# Selecting among crystals of four elements by effective hole mass

An effective hole mass of 1.27 mₑ, to within 0.06 mₑ, is sought among 13 crystals of four elements. Each candidate in turn is calculated with PBEsol in SIESTA 5.4.2. All crystal structures were relaxed beforehand with r2SCAN. For each candidate, the band gap is already known from previous calculations and is tabulated below.

| candidate | band gap (eV) |
|---|---|
| Al6Sb4AsP (Pm) | 0.6 |
| MgSi2SnN4 (Cm) | 0.8 |
| Mg4Hg2SeS5 (P3m1) | 0.6 |
| ScTa2AlO8 (P2) | 3.4 |
| HfTiPb2O6 (P4/mmm) | 1.7 |
| ZrAl2PbO6 (R32) | 2.1 |
| Mg2TaSb3O12 (Cmm2) | 1.8 |
| Zn3Cd3Te4Se2 (Pm) | 0.4 |
| Sc2Al3InN6 (Cm) | 1.7 |
| Si3Ge2SnN8 (Pm) | 2.6 |
| Y2ScInN4 (P4mm) | 0.3 |
| Mg2BiSb3O12 (Cmm2) | 0.4 |
| ZrHf2TiO8 (I-42m) | 3.3 |

Previous work on crystals of four elements shows that a larger band gap usually goes with a larger effective hole mass. Within crystals of four elements, this serves as a guide when choosing which candidate to calculate.

The search starts with Zn3Cd3Te4Se2, which gives 0.16 mₑ.

Since the result falls short of the target, Si3Ge2SnN8 is chosen next for its larger band gap of 2.6 eV. Its value is 1.26 mₑ.

The crystal sought has therefore been found, after two runs.